This entry searches for the biaxial strain in the (100) plane at which HfSnO4 (Pmma) has a density of 5.106 g/cm³, within 0.010 g/cm³. All runs use PET-MAD-S 1.6 in UPET. Runs are available only at -4.5, -3, -1.5 and 0 %.

At -4.5 %, the first run gives 5.217 g/cm³. So far the value is too high. The search moves to -1.5 % because stretching a crystal usually lowers its density. Result: 5.012 g/cm³. A linear estimate from the last two runs puts the target at about -2.9 %. The next run is at -3 %, the nearest setting. Result: 5.112 g/cm³. Result: -3 %, with 5.112 g/cm³. This meets the target.